Tuning the band gap of Sr2ZrSnO6 (P4/mmm) through the pressure

We want the pressure at which Sr2ZrSnO6 (P4/mmm) has a band gap of 2.429 eV, give or take 0.030 eV. To find it we run LDA calculations with PySCF 2.15.1. The geometries used here come from an earlier relaxation with PBE. Now, runs can be done at 0, 3, 6 and 9 GPa, but not at any other setting.

First we try 0 GPa. That gives 2.009 eV.

An extreme setting was tried first, and its value is too low. The search therefore moves to the remaining side, starting with 6 GPa, which yields 2.424 eV. That result is within the tolerance, and the search ends.